We calculate the mean nearest-neighbour distance of 13 crystals of the CsCl type one after the other with optB88-vdW in SIESTA 5.4.2, until a value lies within 0.0400 Å of 2.6947 Å. The mean atomic mass of each candidate is already known and listed below.

```
candidate  mean atomic mass (u)
FeSi                      41.97
ZnNi                      62.04
YTl                      146.64
LaCd                     125.66
TiRu                      74.47
AlIr                     109.60
MnNi                      56.82
AlNi                      42.84
InAg                     111.34
TlBr                     142.14
ZnCu                      64.46
VMo                       73.45
LuZn                     120.17
```

The search draws on a trend seen earlier for crystals of the CsCl type: a higher mean atomic mass mostly comes with a larger mean nearest-neighbour distance.

The search begins with LaCd, which gives 3.3776 Å.

Above target, so the search moves to MnNi, with a lower mean atomic mass (56.82 u), and obtains 2.5224 Å.

Linear estimate from the last two results: a mean atomic mass of about 70.69 u. Nearest remaining candidate: VMo (73.45 u). Result: 2.6621 Å.

This is the crystal the search was looking for.